### Setting the mean nearest-neighbour distance of Ni3Cu2AgSn2 (Cmmm) by adjustment of biaxial strain in the (100) plane

This memo describes a search for the biaxial strain in the (100) plane at which Ni3Cu2AgSn2 (Cmmm) has a mean nearest-neighbour distance of 2.6367 Å, with a tolerance of 0.0003 Å. The calculations use PBE in the unnamed plane-wave code. Calculations are available only at the following settings: -0.8, 0, +0.8 and +1.6 %.

The search begins at 0 %, which gives 2.6333 Å.

At this stage the result is too low. It is known that stretching a crystal usually moves its atoms apart. The search therefore moves to +1.6 %, where the value is 2.6366 Å. The result is close enough to the target, and the search stops after two runs.